The question was which pressure brings the volume per atom of HfTiO4 (I-4m2) to 12.09 Å³, give or take 0.06 Å³. I answered it with vdW-DF-cx runs in SIESTA. Keep in mind that the settings are limited to 0, 5, 10 and 20 GPa.

The first run, at 0 GPa, gave 12.70 Å³.

The value is too high. From physics, pressure lowers the volume per atom. So the next run uses 10 GPa. The result is 12.06 Å³.

This lies within the tolerance of the target. The search took two runs.